# Films that contain bismuth screened for a target ionisation energy

Among 15 films that contain bismuth, one with an ionisation energy of 6.93 eV to within 0.20 eV was sought. Candidates were calculated one at a time with HSE06@PBE in GPAW 26.7.0. Prior to computing the properties, each structure was relaxed with r2SCAN. The band gap of each candidate, known from earlier calculations, is listed in the following table.

```
candidate       crystal structure    film  band gap (eV)
CdBiS2Br(010)                C2/m   4.0 Å            3.3
Ca4Bi2O(100)               I4/mmm   9.4 Å            0.6
BiSeI(010)                   Pnma   4.2 Å            2.9
KMgBi(100)                 P4/nmm  12.2 Å            0.9
BiSI(010)                    Pnma   6.2 Å            2.3
NaBiF6(001)                 Fm-3m   8.6 Å            5.4
Na3BiO4(100)                I-42m  13.1 Å            2.4
Bi2SeO2(101)               I4/mmm   7.4 Å            2.6
Li9Bi2Sb(001)                Immm  21.0 Å            1.1
SrBi2O6(11-20)              P-31m   5.6 Å            2.5
NaBiS2(11-20)                R-3m  12.2 Å            2.4
BiPO4(100)                   Cmcm  10.5 Å            4.7
NaBiF4(11-20)                R-3m   4.0 Å            6.0
CaZnBiF(100)               P4/nmm   8.4 Å            0.6
KBiS2(10-10)                 R-3m   7.2 Å            1.1
```

For films that contain bismuth, earlier results indicate that the ionisation energy is mostly higher where the band gap is larger. This relation was used to choose candidates. For Ca4Bi2O(100), the first candidate, the result is 3.27 eV. Since the value falls short, a candidate with a larger band gap comes next. That is BiSeI(010) (2.9 eV), which gives 6.64 eV. The linear estimate based on the last two results is a band gap of about 3.1 eV. Of the candidates not yet calculated, CdBiS2Br(010) (3.3 eV) lies nearest and yields 6.97 eV. This crystal is therefore the one sought, and the search ends here.